**Adjustment of biaxial strain in the (11-20) plane to set the Fermi velocity of Al2Cu (CdI2 type)**

Target: Fermi velocity of Al2Cu (CdI2 type) equal to 10.304 ×10⁵ m/s ± 0.020 ×10⁵ m/s, varying the biaxial strain in the (11-20) plane. Method: WC, run in Elk. The atomic positions and cell shapes come from an earlier relaxation with PBEsol. Only the settings 0, +1.5, +3 and +4.5 % can be computed.

Starting at 0 %, the result is 10.064 ×10⁵ m/s. An extreme setting was used first and gave a value below the target. The search is thus confined to the settings on the opposite side, of which +1.5 % is taken next. It yields 10.201 ×10⁵ m/s. A straight line through the last two runs reaches the target at about +2.6 %. The nearest available setting is +3 %, which gives 10.311 ×10⁵ m/s. The deviation from 10.304 ×10⁵ m/s is within the tolerance. The search is complete after three runs.